## Search over pressure for a target minimum direct gap of CaCd2P2 (P-3m1)

Calculations with G0W0@PBE in VASP were used to find at which pressure the minimum direct gap of CaCd2P2 (P-3m1) came to 1.59 eV, within 0.01 eV. All crystal structures came from an earlier relaxation with PBEsol. Runs were possible only at 0, 1.5, 3 and 6 GPa.

The search began at 6 GPa, which gave 1.72 eV. Because the first run had already used an extreme setting and its value was too high, the search could only move in one direction. The next run used 1.5 GPa, which gave 1.52 eV. The straight line through the two latest points met the target at about 3.1 GPa. At 3 GPa, the nearest available setting, the result was 1.59 eV. Since this lay within the tolerance, the search was complete.